Task: among 8 crystals that contain selenium, locate one whose mean nearest-neighbour distance lies within 0.0100 Å of 2.8633 Å. Each candidate gets its own PBE+D3(BJ) calculation in VASP. Known beforehand for all candidates, the mean atomic mass is:

```
candidate            mean atomic mass (u)
BiSbSe2Cl2 (P2_1/m)                    93
Zr2HfSeS5 (P3m1)                       67
WMoSe3S (Cm)                           91
NbW2MoSe8 (P3m1)                       99
LuAgTeSe (R3m)                        122
ZnSe3N (C2/m)                          63
Cs2Zn3SeN2 (P6/mmm)                    71
NbPt3Se2S6 (P2/m)                      86
```

Earlier results for crystals that contain selenium show that those with a higher mean atomic mass mostly have a larger mean nearest-neighbour distance. This guides the choice of candidates. Zr2HfSeS5 goes first, with a mean nearest-neighbour distance of 2.5636 Å. Too low. We pick WMoSe3S with a higher mean atomic mass of 91 u and obtain 2.4673 Å. The value for WMoSe3S drifts away from the target. The mean atomic mass guides the search only in part, and we proceed. We need a higher value and turn to LuAgTeSe, with a higher mean atomic mass of 122 u. It returns 2.8644 Å. LuAgTeSe meets the target with 2.8644 Å. The search ends after three runs.